Screening of crystals that contain yttrium for a target effective electron mass

Sought: which of 13 crystals that contain yttrium has an effective electron mass of 0.431 mₑ, within 0.010 mₑ. The effective electron mass is calculated with PBEsol in VASP, one candidate at a time.

Earlier calculations give the following values of minimum direct gap for the candidates.

<table>
<tr><th>candidate</th><th>structure</th><th>minimum direct gap (eV)</th></tr>
<tr><td>YScGa4N6</td><td>Cm</td><td>2.7</td></tr>
<tr><td>YAl3Ga2N6</td><td>Cm</td><td>2.6</td></tr>
<tr><td>YMgGaSnN4</td><td>Pm</td><td>0.9</td></tr>
<tr><td>Y2GaIn3N6</td><td>Cm</td><td>1.1</td></tr>
<tr><td>Y6ZnSiN8</td><td>Pm</td><td>1.2</td></tr>
<tr><td>LuYAl2O6</td><td>P2_1/c</td><td>2.8</td></tr>
<tr><td>YSc2Al2N5</td><td>C2/m</td><td>1.1</td></tr>
<tr><td>YAl3InN5</td><td>Imm2</td><td>1.5</td></tr>
<tr><td>YIn4N5</td><td>R-3m</td><td>0.5</td></tr>
<tr><td>YNbPb2O6</td><td>Amm2</td><td>3.0</td></tr>
<tr><td>YGaInN3</td><td>P3m1</td><td>1.4</td></tr>
<tr><td>YScAl2O6</td><td>P2_1/c</td><td>3.3</td></tr>
<tr><td>YTaS4</td><td>P2/c</td><td>1.2</td></tr>
</table>

Previous results for crystals that contain yttrium indicate that a larger minimum direct gap mostly comes with a larger effective electron mass. Candidates were chosen with this in mind.

1. For LuYAl2O6, taken first, the effective electron mass is 0.379 mₑ.
2. The result is too low, so a crystal with a larger minimum direct gap is taken next: YNbPb2O6, with 3.0 eV. It gives 0.436 mₑ.

The crystal sought has been found.